Calculations with LDA in GPAW 26.7.0 are carried out at several values of the pressure until the lattice parameter a of HfSnSe3S (P3m1) lies within 0.004 Å of 3.659 Å. Results can be obtained at 0, 1.5, 3 and 4.5 GPa and at no other setting.

The first calculation, at 4.5 GPa, yields 3.620 Å. It is known that pressure usually shortens the lattice parameters. With the current value too low, the appropriate next setting is therefore 1.5 GPa, giving 3.668 Å. The target lies between the results at 1.5 GPa and 4.5 GPa, so the next run is at 3 GPa, between them. It gives 3.647 Å. The target of 3.659 Å lies between the results for 1.5 GPa and 3 GPa, which are neighbouring settings, but neither falls within the tolerance. The closer of the two is 1.5 GPa, at 3.668 Å. A linear interpolation between them reaches the target at about 2.1 GPa.